The target is a shear modulus of 15.92 GPa, within 3.00 GPa, and the candidates are 11 crystals that contain silicon. Calculations with rigid-ion Morse in LAMMPS 22 Jul 2025 are run for one of them at a time.

For each candidate the mean nearest-neighbour distance is known from earlier calculations, and the values are as follows.

| candidate | structure | mean nearest-neighbour distance (Å) |
|---|---|---|
| Mg2SiGeO6 | C2/m | 1.89 |
| SiO2 | C2 | 1.60 |
| Li2Al2Si3GeO12 | P1 | 1.67 |
| SiGe2SnO8 | P2/m | 1.86 |
| BaSi3GeO9 | P-6c2 | 1.70 |
| Si2SnO6 | C2 | 1.63 |
| SnSiO4 | Pmma | 1.71 |
| TiSiO4 | Pmc2_1 | 1.66 |
| Zn4Si3GeO12 | R3 | 1.81 |
| Li2Sc2SiGe3O12 | P1 | 1.75 |
| Mg4SiSnO8 | I-4 | 1.81 |

In earlier results for crystals that contain silicon, the mean nearest-neighbour distance and the shear modulus mostly rise together: a larger mean nearest-neighbour distance tends to come with a higher shear modulus. This informs which candidate we take.

The first candidate is TiSiO4, and its shear modulus comes out as 30.05 GPa. The result exceeds the target. Next comes Si2SnO6, with a smaller mean nearest-neighbour distance of 1.63 Å, and it gives 14.34 GPa. So this is the crystal in question, and no further candidates need to be checked.